Which of 15 crystals of four elements has a volume per atom of 25.7 Å³, within 0.6 Å³? The volume per atom is calculated with r2SCAN in the unnamed code, one candidate at a time. The candidates are listed below together with their mean atomic mass, which is known beforehand.

```
candidate     structure  mean atomic mass (u)
ZnCd3SeS3          Ima2                  72.2
ZnCd5SeS5          P31m                  72.2
Al3Ga2Sb2As3        R3m                  68.9
ZnCd3HgSe5           Cm                  99.8
AlGaInSb3        P6_3mc                  96.1
Ba2LiRuO6         Fm-3m                  47.9
SrZn2AsP           P4mm                  64.9
GaB2SbAs2          P3m1                  60.5
Zr2HfTiO8          C222                  44.7
Si2Sn2Se7S           P1                  73.2
BaAl2SnO6        P4/mmm                  40.6
Al6CoNiRu          Imm2                  42.3
TiCo2RuSi8         Pmm2                  41.0
MgZn2Ge3O6         P3m1                  39.1
Zr2Pt3Ir3B2        P4mm                 136.6
```

In crystals of four elements, as earlier calculations show, a higher mean atomic mass mostly coincides with a larger volume per atom. The search takes this tendency as its guide. The first calculation, for ZnCd3HgSe5, yields 27.6 Å³. The result exceeds the target, and the search turns to a lower mean atomic mass. The choice is AlGaInSb3, at 96.1 u, which yields 31.1 Å³. Contrary to expectation, AlGaInSb3 lies further from the target. The mean atomic mass alone does not decide the outcome, and the search goes on. Since the value is too high, the next candidate should have a lower mean atomic mass. Si2Sn2Se7S, with 73.2 u, gives 29.1 Å³. With the value above the target, GaB2SbAs2 is chosen for its lower mean atomic mass of 60.5 u. Its result is 18.1 Å³. The target should lie near a mean atomic mass of 69.3 u, by a straight line through the last two results. Al3Ga2Sb2As3 has 68.9 u, the nearest value left. The calculation gives 25.3 Å³. That matches the target of 25.7 Å³, so this crystal is the one being looked for.